For Ca2Ni6P5 (I4/mmm), which pressure gives a density of 5.65 g/cm³, to within 0.01 g/cm³? Calculations with PBEsol, run in VASP, will tell us. Calculations can only be run at the following settings: 0, 2, 4 and 6 GPa.

At 6 GPa, the first calculation gives 5.87 g/cm³. The value so far is too high. Since pressure raises the density, the next setting should be 2 GPa, which gives 5.72 g/cm³. A straight line through the last two runs reaches the target at about 0.1 GPa. The nearest available setting is 0 GPa, which gives 5.65 g/cm³. As this falls within the tolerance, we stop the search, having made three runs in total.